We want a crystal among 11 crystals of space group Pmn2_1 that contain silicon whose density is 6.31 g/cm³ to within 0.20 g/cm³. Each candidate is calculated separately with PBEsol in GPAW.

Known values of mean atomic mass for all candidates:

| candidate | mean atomic mass (u) |
|---|---|
| PtIrSiGe | 122.0 |
| ZrNiSi2 | 51.5 |
| SnSiO4 | 35.1 |
| TiCoSiGe | 51.9 |
| Cu2HgSiO4 | 52.5 |
| NiPtSiGe | 88.6 |
| TiRuSi2 | 51.3 |
| HfNiSiGe | 84.5 |
| Co2SiGe | 54.6 |
| Fe2SiGe | 53.1 |
| ZrPtSi2 | 85.6 |

The choice follows a trend from earlier results for crystals of space group Pmn2_1 that contain silicon: where the mean atomic mass is higher, the density is mostly higher as well.

Cu2HgSiO4 is calculated first and gives 7.31 g/cm³.

To bring the value down, the next choice has a lower mean atomic mass: SnSiO4, with 35.1 u, giving 5.86 g/cm³.

The result lies below the target. A crystal with a higher mean atomic mass comes next, TiRuSi2 (51.3 u), and gives 6.22 g/cm³.

The result meets the target, so this crystal ends the search.